The following question is considered: at which biaxial strain in the (0001) plane is a c-axis phonon-limited resistivity at 300 K of 4.8 μΩ cm obtained for Mg (hcp), within 0.1 μΩ cm? It is answered by calculations with r2SCAN in the unnamed code. The settings open to calculation are restricted to -3, -1.5, 0, +1.5 and +3 %.

The starting point is 0 %, for which 3.7 μΩ cm is found. The value obtained is too low. To establish which way to go, a further run is carried out at +1.5 %, which yields 4.2 μΩ cm. From a straight line through the two most recent results, the target is expected at about +3.3 %. At +3 %, the closest setting available, 4.7 μΩ cm is obtained. Since this falls within the tolerance, the search is complete, three runs having been made.